Calculations with r2SCAN (VASP) were used to establish which pressure brings the density of ZrMo3N4 (P-3m1) to 8.878 g/cm³, with a tolerance of 0.020 g/cm³. At 0, 3, 6, 9 and 12 GPa, and at no other setting, runs could be performed.

A value of 8.582 g/cm³ is obtained in the first run, at 0 GPa. Given that pressure raises the density, and that the value so far is too low, the next setting is 3 GPa. It gives 8.661 g/cm³. The linear estimate based on the last two runs is about 11.2 GPa. Running at the nearest available setting, 12 GPa, yields 8.883 g/cm³. The result meets the target of 8.878 g/cm³ within the tolerance, which ends the search.